This memo records a search for the share of Ir replaced by Ni at which Ir (fcc) has a density of 22.49 g/cm³, within 0.70 g/cm³, using PBEsol in GPAW 26.7.0. The accessible settings are limited to 0, 25, 50 and 100 %.

At 50 %, the first result is 16.96 g/cm³. Since the result falls short of the target and a single point gives no direction, a probe at 0 % follows. It returns 22.75 g/cm³.

The result meets the target of 22.49 g/cm³ within tolerance. The search ends after two runs. By interpolation between the runs, exactly 22.49 g/cm³ corresponds to about 2.2 %.